Finding the biaxial strain in the (0001) plane that gives ZrSnSe3S (P3m1) a chosen minimum direct gap

For ZrSnSe3S (P3m1), we look for the biaxial strain in the (0001) plane that brings the minimum direct gap to 1.28 eV, allowing a tolerance of 0.01 eV. Each run is an r2SCAN calculation in GPAW. The crystal structures were not relaxed with the same method. That step had already been done with PBE+D3(BJ). We are restricted here to a fixed set of settings, namely -1, 0, +1 and +2 %.

We begin at 0 %, which gives 1.20 eV.

The value is below the target. With only one run we cannot yet tell the direction, so we try -1 % next, which gives 1.12 eV.

A straight line through the last two runs reaches the target at about +1.0 %. The nearest setting available is +1 %, which gives 1.26 eV.

Since the last step went the right way without going far enough, we take +2 %, further along. It yields 1.29 eV.

This is within the tolerance, so the search ends here.

By interpolation between the runs, the exact value 1.28 eV corresponds to about +1.67 %.